### Screening crystals of three elements for a set value of band gap

The task is to find, among 12 crystals of three elements, one with a band gap of 4.691 eV within 0.100 eV. The band gap is calculated with r2SCAN+D3(BJ) in VASP 6.6.1, candidate by candidate. All calculations use structures relaxed with r2SCAN. The mean atomic mass is available for all candidates:

```json
[
  {"candidate": "Al5GaN6", "structure": "P-6m2", "mean atomic mass (u)": 24.06},
  {"candidate": "Li2HCl", "structure": "R-3m", "mean atomic mass (u)": 12.58},
  {"candidate": "SrSnO3", "structure": "I4/mcm", "mean atomic mass (u)": 50.87},
  {"candidate": "Ga3SbAs2", "structure": "P2/m", "mean atomic mass (u)": 80.13},
  {"candidate": "Na4CuO3", "structure": "Cc", "mean atomic mass (u)": 25.44},
  {"candidate": "Al3SbAs2", "structure": "Imm2", "mean atomic mass (u)": 58.76},
  {"candidate": "NaAlSi", "structure": "P4/nmm", "mean atomic mass (u)": 26.02},
  {"candidate": "BiSbTe3", "structure": "R3m", "mean atomic mass (u)": 142.71},
  {"candidate": "In4Ag5Sn", "structure": "Cm", "mean atomic mass (u)": 111.73},
  {"candidate": "MgZn2S3", "structure": "P-3m1", "mean atomic mass (u)": 41.87},
  {"candidate": "SrSnO3", "structure": "cubic perovskite", "mean atomic mass (u)": 50.87},
  {"candidate": "In3As2N", "structure": "Imm2", "mean atomic mass (u)": 84.72}
]
```

The choice is guided by earlier results for crystals of three elements: there, a higher mean atomic mass mostly means a smaller band gap. We start with NaAlSi. Its band gap comes out as 0.000 eV. Since the value is too low, we pick Li2HCl, whose mean atomic mass is lower at 12.58 u. The result is 4.678 eV. That matches the target of 4.691 eV, so this crystal is the one sought. The search ends after two runs.